Finding the right pressure for a target Fermi velocity of TiTaSiC (R3m)

For TiTaSiC (R3m), which pressure brings the Fermi velocity to 4.44 ×10⁵ m/s, give or take 0.01 ×10⁵ m/s? We find out by running PBE in VASP 6.6.1. In this set of calculations, runs are possible at 0, 1.5, 3, 4.5 and 6 GPa and nowhere in between.

Our first calculation is at 0 GPa, and it gives 4.36 ×10⁵ m/s. We started at the edge of the range and landed too low. From here the search can only go one way, so we try 1.5 GPa. This gives 4.40 ×10⁵ m/s. Drawing a straight line through the last two results, we expect the target at about 3.0 GPa. At 3 GPa, the nearest setting we can use, the result is 4.44 ×10⁵ m/s. This is within the tolerance, and no further runs are needed.